### Finding a crystal with a given volume per atom among crystals that contain potassium

Let us find, among 11 crystals that contain potassium, one whose volume per atom is 29.40 Å³ within 0.10 Å³. We calculate the candidates one by one with PBE+U in VASP. The table below gives the mean atomic mass of each candidate, which is known beforehand.

| candidate | structure | mean atomic mass (u) |
|---|---|---|
| K2MnCr2O7 | P2_1 | 29 |
| K2MnNiF7 | Imma | 30 |
| K2Mn2O3 | P2_1/c | 34 |
| K3Nb3Co2O12 | P-62m | 35 |
| KNiAsO4 | R-3 | 34 |
| CsKMnF6 | Cmcm | 38 |
| KVNiO4 | R-3 | 30 |
| K6ZnS4 | P6_3mc | 39 |
| KFeSi2O6 | C2/c | 25 |
| KFeS2O8 | C2/m | 24 |
| KV2O5 | Pmmn | 28 |

For crystals that contain potassium, earlier results show the mean atomic mass and the volume per atom mostly rising together, so a higher mean atomic mass suggests a larger volume per atom. That guides our choice.

As a first try we take KFeS2O8. The calculated volume per atom is 14.58 Å³. Since the result is too low, CsKMnF6 comes next. Its mean atomic mass of 38 u is higher. The calculation gives 17.82 Å³. Being below the target, the result points to a higher mean atomic mass. For K6ZnS4 (mean atomic mass 39 u), the calculation gave 29.45 Å³. That matches the target of 29.40 Å³, so the search ends with this crystal.